Locating the biaxial strain in the (100) plane at which GaIn2As2P (Imm2) reaches a target volume per atom

Using PBE in Quantum ESPRESSO 7.5, we look for the biaxial strain in the (100) plane at which the volume per atom of GaIn2As2P (Imm2) equals 26.87 Å³ to within 0.03 Å³. Only the settings 0, +0.5, +1 and +1.5 % can be computed, and the search is restricted to these values.

The first run, at +0.5 %, gives 26.68 Å³.

The result so far is too low, and stretching a crystal usually gives it more volume. On that basis the search continues with +1.5 %, which returns 27.06 Å³.

The last two points, joined by a straight line, suggest about +1.00 %. We take the nearest available setting, +1 %, which gives 26.86 Å³.

With this result inside the tolerance, the search is complete. It took three runs in total.